To find the biaxial strain in the (010) plane at which the density of W3MoSe8 (Imm2) comes to 8.70 g/cm³ within 0.02 g/cm³, we ran PET-MAD-S 1.6+D3(BJ) calculations in UPET. The possible settings were -2.25, -1.5, -0.75 and 0 %, and runs were restricted to these.

Starting at 0 %, we obtained 8.50 g/cm³.

Because stretching a crystal usually lowers its density and the last result was too low, the next setting followed directly: −0.75 %. Its run gave 8.63 g/cm³.

Following a straight line through the last two points, the target should be reached near −1.15 %. We used −1.5 %, the nearest available setting, and obtained 8.74 g/cm³.

Neither −1.5 % nor −0.75 % gave a result within the tolerance, although 8.70 g/cm³ lay between their results and no setting exists between them. The nearer one was −1.5 %, at 8.74 g/cm³. Interpolating linearly gave roughly −1.23 % for the target.